We determine the pressure at which the lattice parameter c of NiPdSiGe (Pm) reaches 12.15 Å within 0.01 Å, using MACE-MPA-0 calculations in MACE. Calculations are available only at the following settings: 0, 3, 6 and 9 GPa.

At 6 GPa, the initial calculation yields 12.09 Å. The current value is too low. Since pressure usually shortens the lattice parameters, the next run uses 3 GPa and gives 12.15 Å. With this result inside the tolerance, the search concludes after two runs.